Using revTPSS in VASP 6.6.1, we look through 11 crystals that contain selenium one by one for a density of 5.771 g/cm³, within 0.100 g/cm³. The table below gives the mean atomic mass of each candidate, which is already known.

```
candidate,structure,mean atomic mass (u)
HgPbTeSe,Pmm2,153.59
MgHgTeSe,Pmm2,107.87
TeSe2,P4_32_12,95.18
Cd4SeS3,Pm-3m,78.10
SnPb4Se5,I4/mmm,134.24
Hg4TeSe2S,P4/mmm,140.00
Cd2SeS,P3m1,83.96
SrTiSeO2,Pmm2,49.29
CdSe,wurtzite,95.69
Pd2TeSe2S,P2_1,88.41
Mg4Se3S,R3m,45.77
```

Earlier results for crystals that contain selenium show that those with a higher mean atomic mass mostly have a higher density, which guides the choice. Starting with TeSe2, the result is 5.122 g/cm³. Too low, then, so we look for a higher mean atomic mass and pick MgHgTeSe (107.87 u). The result is 5.716 g/cm³. This crystal is the one sought, which ends the search after two runs.